Screening crystals of space group Cm for a chosen minimum direct gap

Among 12 crystals of space group Cm, we are looking for one with a minimum direct gap of 2.19 eV, within 0.20 eV. We compute the minimum direct gap for one crystal after another, using GLLB-SC in GPAW. We took the structures as relaxed with PBE and did not relax them again.

The table below gives the mean atomic mass of each candidate, which we know in advance.

```
candidate     mean atomic mass (u)
Al3Ga2InN6                    34.9
SrZrO3                        45.4
AlGa7N8                       39.2
Al3Ga2Sb5                     82.9
ZnCdHgS3                      79.1
Ge2TeS                        76.2
Ga5InN6                       45.6
Ge2Sb2Te3Se2                 103.3
Sc2AlGaB2N6                   24.4
Zn4TeS3                       60.7
Ga2B3P2N3                     27.6
SiGeN2O                       28.9
```

Earlier results give a useful rule for crystals of space group Cm: where the mean atomic mass is higher, the minimum direct gap is mostly smaller. We let this guide the choice.

1. First up is Ga2B3P2N3, with a minimum direct gap of 2.47 eV.
2. The result exceeds the target. The next choice, SiGeN2O, has a higher mean atomic mass of 28.9 u and gives 5.59 eV.
3. With SiGeN2O we actually got further from the target, which the rule of thumb didn't predict. Clearly the mean atomic mass doesn't decide everything. As the value is too high, Ge2TeS is calculated next, its mean atomic mass being higher at 76.2 u. The result is 1.19 eV.
4. From the last two results, a straight line says we need a mean atomic mass of roughly 65.5 u. Among the remaining crystals, Zn4TeS3 is nearest with 60.7 u. Its result is 1.59 eV.
5. A straight line through the two latest results crosses the target at a mean atomic mass of about 37.5 u. So we pick AlGa7N8, with 39.2 u, and get 3.29 eV.
6. Linearly, the last two results point to a mean atomic mass near 53.1 u. The closest candidate still open is Ga5InN6 at 45.6 u, which gives 2.08 eV.

This result is close enough to 2.19 eV, which makes it the crystal we were after.